For MoP (WC type), the strain along [11-20] under uniaxial stress giving a volume per atom of 14.73 Å³ within 0.01 Å³ is located with PBE calculations in GPAW 26.7.0. Runs exist for 0, +1.2, +2.4 and +3.6 % and for no other setting.

The calculation at 0 % comes first and gives 14.55 Å³. The current value is too low, and stretching a crystal usually gives it more volume. Accordingly, +2.4 % is tried next and yields 14.73 Å³. This lies within tolerance, so the search stops after two runs.